Goal: which of 12 crystals of space group Cmmm that contain tantalum has a Debye temperature of 264.7 K, within 4.0 K? Debye temperature calculated one candidate at a time, with EAM in LAMMPS 22 Jul 2025.

Mean nearest-neighbour distance of the candidates, from earlier calculations:

| candidate | mean nearest-neighbour distance (Å) |
|---|---|
| Ta5Mo | 2.816 |
| TaW7 | 2.740 |
| TaWMo4 | 2.736 |
| TaW5 | 2.744 |
| TiTa | 2.837 |
| TaW4Mo3 | 2.739 |
| TaMo | 2.780 |
| ZrTa | 2.970 |
| TaW | 2.790 |
| Ti3TaW4 | 2.743 |
| ZrTaMo | 2.818 |
| TaW3 | 2.742 |

For crystals of space group Cmmm that contain tantalum, a larger mean nearest-neighbour distance mostly goes with a lower Debye temperature. That is from earlier results. We use it to pick the next candidate.

First calculation, TaW5: 355.0 K. The value is too high. With a larger mean nearest-neighbour distance of 2.837 Å, TiTa is next and gives 274.2 K. Too high. Next comes ZrTa, whose mean nearest-neighbour distance is larger at 2.970 Å. Its result is 265.4 K. This is the one. We stop here.